For AlAs (wurtzite), the band gap depends on biaxial strain in the (10-10) plane. Which value gives 2.00 eV, within 0.03 eV? G0W0@PBE calculations in VASP 6.6.1 decide. The geometry was not relaxed here. That step used PBEsol beforehand. Each run must use one of the listed settings. These are -3, -2, -1 and 0 %.

We start at 0 %. The result is 2.36 eV. The first run used the setting at one end of the range. Its result was too high. Only settings on one side remain, so -2 % comes next. It gives 2.09 eV. A straight line through the last two runs reaches the target near -2.7 %. The closest available setting is -3 %. It gives 1.94 eV. The search ends without a match. Settings -3 % and -2 % are neighbours, and 2.00 eV falls between their results. Both miss the tolerance. Of the two, -3 % comes closest at 1.94 eV. Linear interpolation puts the target near -2.6 %.

Here are the runs, in the order in which they were carried out.

```
strain (%)  band gap (eV)
0                    2.36
-2                   2.09
-3                   1.94
```